GaS (R-3m): finding the number of layers that gives the wanted ionisation energy

I wanted the number of layers at which GaS (R-3m) has an ionisation energy of 6.265 eV, to within 0.030 eV. To find it, I ran PBE+D3(BJ) in Quantum ESPRESSO. Runs are possible at 1, 2, 3 and 4 layers and at no other settings.

At 3 layers the result is 5.783 eV. That is too low, and one run does not show which way to go, so I tried 1 layer. It gives 6.266 eV. This meets the target of 6.265 eV within the tolerance, and I stopped after two runs.